Problem: for ZrSnTe2Se2 (single layer), which strain along a shortest lattice vector under uniaxial stress brings the mean nearest-neighbour distance to 2.783 Å within 0.001 Å? Each trial is a PBEsol calculation in VASP. The available settings are limited to 0, +1.2, +2.4 and +4.8 %.

At 0 %, the first run gives 2.773 Å.

Because stretching a crystal usually moves its atoms apart, a result that is too low calls for +2.4 % next. It gives 2.783 Å. The result meets the target 2.783 Å within the tolerance, so no further run is needed.